Searching among crystals that contain selenium for a crystal with a chosen band gap

Target for this search: a band gap of 0.980 eV, within 0.050 eV, among 13 crystals that contain selenium. Candidates are calculated in turn with r2SCAN+D3(BJ) in the unnamed plane-wave code. Below, each candidate is listed with its known mean atomic mass.

```
candidate,structure,mean atomic mass (u)
TaPtSe4,P2/m,115
ZrHf4Se8S2,P3m1,100
HfSeS,P2/m,97
MoSeS,P-3m1,69
WMoTe2Se2,P3m1,115
ZrHf2TeSeS4,Cm,87
Nb2Te3Se,P3m1,108
MgSc2Se4,R-3m,61
AlInCu2Se4,P-3m1,73
ZnCd3Se4,P-43m,90
MoTeSe,Pnma,101
Bi3SbTe2Se4,Cm,132
ZnSnSe2,R3m,86
```

For crystals that contain selenium, earlier results indicate that band gap mostly falls where mean atomic mass is higher. The search uses this to pick candidates.

A first calculation on ZnSnSe2 yields 0.818 eV. Too low. Next is AlInCu2Se4, whose mean atomic mass of 73 u is lower, with a result of 0.987 eV. That matches 0.980 eV closely enough, so the search stops after two runs.